# Picking a crystal with a given formation energy from crystals of space group P4mm

Which of these 9 crystals of space group P4mm reaches a formation energy of -0.591 eV/atom (within 0.100 eV/atom)? We check one candidate after another with LAK calculations in VASP. Known mean atomic mass of the candidates:

| candidate | mean atomic mass (u) |
|---|---|
| TaNbP2O10 | 35 |
| Ti2SiPbO6 | 43 |
| PbTiO3 | 61 |
| Ti2SnPbO6 | 52 |
| Ru4BiP | 107 |
| K2Ca2SbAs | 59 |
| NiRuSiGe | 65 |
| AlPt2Ir2As | 146 |
| Ti2GePbO6 | 47 |

Among crystals of space group P4mm, a higher mean atomic mass has mostly gone together with a higher formation energy in earlier results, which helps guide the choice here.

We start with PbTiO3, which gives -2.685 eV/atom.

The result is below the target, so we move to a higher mean atomic mass and try Ru4BiP, at 107 u. It gives 0.203 eV/atom.

Too high, so the next candidate should have a lower mean atomic mass. We take NiRuSiGe (65 u) and get -0.172 eV/atom.

We stopped here without a match. Going by the results so far and the rule we searched with, the crystal we want should have a mean atomic mass between 61 u and 65 u, but none of the untried candidates falls in that range. The closest we got was NiRuSiGe, at -0.172 eV/atom.